Screening of sheets that contain cadmium for a specified ionisation energy

The question is which of 15 sheets that contain cadmium has an ionisation energy of 6.243 eV, within 0.070 eV. The ionisation energy is calculated with PBE+D3(BJ) in Quantum ESPRESSO 7.5, one candidate at a time. The candidates and their mean nearest-neighbour distance, as known from earlier calculations, are set out below.

| candidate | form | mean nearest-neighbour distance (Å) |
|---|---|---|
| CdBr2 | single layer | 2.80 |
| ZnCd2Cl6 | single layer | 2.55 |
| ZnCd3Cl8 | 2 layers | 2.58 |
| ZnCdCl4 | single layer | 2.51 |
| ZnCdBr4 | single layer | 2.67 |
| CdCl2 | parallel, Cl over Cd | 2.65 |
| ZnCdBr2Cl2 | single layer | 2.57 |
| CdBiClO2 | 2 layers | 2.24 |
| In2Cd2O5 | single layer | 2.24 |
| CaCdCl4 | 2 layers | 2.68 |
| CdHgCl4 | 2 layers | 2.66 |
| Cd2AsI | single layer | 2.69 |
| CdF2 | turned 180°, F over F | 2.28 |
| CdI2 | 3 layers | 3.00 |
| CdHgBr4 | single layer | 2.81 |

Earlier results for sheets that contain cadmium show that those with a larger mean nearest-neighbour distance mostly have a lower ionisation energy, and this trend guided the choice.

Starting with CdHgCl4, the calculation gives an ionisation energy of 7.627 eV. The result lies above the target, and the search moves to a larger mean nearest-neighbour distance. For CdHgBr4 (2.81 Å) the calculation yields 6.980 eV. According to a linear estimate, the target corresponds to a mean nearest-neighbour distance of about 2.98 Å. The candidate closest to this among those left is CdI2 (3.00 Å), with a result of 6.225 eV. This crystal is therefore the one that was sought, and the search ended there.